At which pressure does the mean nearest-neighbour distance of ScP (rock salt) come to 2.59 Å, within 0.01 Å? Runs with PBE in VASP 6.6.1 were made to find out. Only the settings 0, 4, 8, 12 and 16 GPa were available for the runs.

The run at 0 GPa came first and gave 2.66 Å.

The value so far was too high. Since pressure usually brings the atoms closer together, the next run used 8 GPa, which gave 2.59 Å. That met the target of 2.59 Å within the tolerance, so the search stopped.